## The biaxial strain in the plane normal to [001] that gives Y (hcp) a chosen volume per atom

For Y (hcp), the volume per atom depends on biaxial strain in the plane normal to [001]. The aim is a value of 34.1 Å³, within 0.1 Å³. The calculations are done with r2SCAN in the unnamed plane-wave code. The settings at which a calculation may be performed are restricted to -3.02, -2.54, -0.72, 0 and +1.21 %.

The search begins at 0 %. There the value is 33.5 Å³.

So far the result was too low. It is known that stretching a crystal usually gives it more volume. That pointed to +1.21 % as the next setting. The run gave 34.1 Å³. This is within the tolerance. The search ends here.